# Setting the lattice parameter c of MoSeO2 (P4/mmm) by varying the pressure

We determine the pressure at which MoSeO2 (P4/mmm) has a lattice parameter c of 4.8768 Å. The tolerance is 0.0100 Å. Calculations use PET-OMat-S as implemented in UPET. Calculations are available only at 0, 5, 10 and 15 GPa.

We begin with 0 GPa, which gives 5.0986 Å.

The current result is too high. It is known that pressure usually shortens the lattice parameters. This points to 10 GPa, which yields 4.9309 Å.

Fitting a straight line to the last two points gives roughly 13.2 GPa. The nearest setting we can use is 15 GPa. It returns 4.8730 Å.

This is within the tolerance, so no further run is needed.